Finding a crystal with a specified formation energy among crystals that contain lead

The question is which of 8 crystals that contain lead has a formation energy of -0.520 eV/atom, within 0.100 eV/atom. The formation energy is calculated for one candidate at a time with PBE in Quantum ESPRESSO 7.5.

Values of mean atomic mass are known in advance for all candidates and are shown below.

| candidate | structure | mean atomic mass (u) |
|---|---|---|
| CsPbF3 | I4/mcm | 79.42 |
| Mn2Pb2AsP | P4mm | 105.03 |
| AlPb3 | Cu3Au type | 162.15 |
| Ge3Sn4Pb3 | Imm2 | 131.43 |
| Sr3PbF8 | Cmmm | 51.84 |
| Li2PbPN | P4/mmm | 53.21 |
| Ge4Pb7C3 | R3m | 126.93 |
| HgPbSe2 | R-3m | 141.43 |

Earlier results for crystals that contain lead indicate that those with a higher mean atomic mass mostly have a higher formation energy, and the choice was guided by this.

1. Ge4Pb7C3 was calculated first and gives 0.900 eV/atom.
2. As the result is above the target, Mn2Pb2AsP was chosen next for its lower mean atomic mass (105.03 u). This gives -0.099 eV/atom.
3. Too high a value is obtained, so the search moves to a lower mean atomic mass. CsPbF3, at 79.42 u, gives -2.529 eV/atom.

No crystal meeting the criterion was identified in three runs. The required mean atomic mass is estimated to lie between 79.42 u and 105.03 u, judging from the results obtained and the rule followed in the search. None of the candidates not yet computed has a value in that range. The best result was recorded for Mn2Pb2AsP: -0.099 eV/atom.